Among 13 crystals with the rock-salt structure, a crystal with a transverse speed of sound of 4.5 km/s, within 0.2 km/s, is sought. Calculations with PBE in Quantum ESPRESSO are carried out for one candidate after another.

The mean nearest-neighbour distance of each candidate, known from earlier calculations, is listed in the following table.

<table>
<tr><th>candidate</th><th>mean nearest-neighbour distance (Å)</th></tr>
<tr><td>ScAs</td><td>2.74</td></tr>
<tr><td>ScBi</td><td>3.01</td></tr>
<tr><td>TiP</td><td>2.49</td></tr>
<tr><td>CdTe</td><td>3.06</td></tr>
<tr><td>ScP</td><td>2.65</td></tr>
<tr><td>SnC</td><td>2.40</td></tr>
<tr><td>TiC</td><td>2.17</td></tr>
<tr><td>AlN</td><td>2.04</td></tr>
<tr><td>TiAs</td><td>2.59</td></tr>
<tr><td>SrS</td><td>3.03</td></tr>
<tr><td>ScSb</td><td>2.94</td></tr>
<tr><td>ScN</td><td>2.26</td></tr>
<tr><td>SnSe</td><td>3.03</td></tr>
</table>

The choice was guided by earlier results for crystals with the rock-salt structure, in which the transverse speed of sound is mostly lower where the mean nearest-neighbour distance is larger.

For the first candidate, AlN, a value of 7.3 km/s is found.

With the result too high, ScP is taken next, as its mean nearest-neighbour distance of 2.65 Å is larger. It gives 4.4 km/s.

The target of 4.5 km/s is matched within the tolerance by this crystal, and the search was closed after two runs.